Which of the 8 crystals that contain carbon reaches a minimum direct gap of 1.099 eV, within 0.100 eV? To answer this, HSEsol calculations in the unnamed code are run for one candidate at a time. Structures used here come from an earlier relaxation with PBEsol.

Known in advance, the mean atomic mass of the candidates is shown below.

<table>
<tr><th>candidate</th><th>structure</th><th>mean atomic mass (u)</th></tr>
<tr><td>Si2C3</td><td>R3m</td><td>18.44</td></tr>
<tr><td>CaAsCN</td><td>R3m</td><td>35.25</td></tr>
<tr><td>Si2CO6</td><td>C2</td><td>18.24</td></tr>
<tr><td>CaPCN</td><td>R3m</td><td>24.27</td></tr>
<tr><td>TiSiC2</td><td>P6_3mc</td><td>24.99</td></tr>
<tr><td>CaSbCN</td><td>R3m</td><td>46.96</td></tr>
<tr><td>SiC</td><td>wurtzite</td><td>20.05</td></tr>
<tr><td>Al2TeC</td><td>R3m</td><td>48.39</td></tr>
</table>

Among crystals that contain carbon, a higher mean atomic mass has mostly gone with a smaller minimum direct gap in earlier results. The choice of candidates follows this trend.

1. Starting with Si2CO6, the calculation gives 8.305 eV.
2. Too high. Next comes Al2TeC, whose mean atomic mass is higher, at 48.39 u, and its result is 1.072 eV.

That value lies close enough to 1.099 eV, and this crystal ends the search after two runs.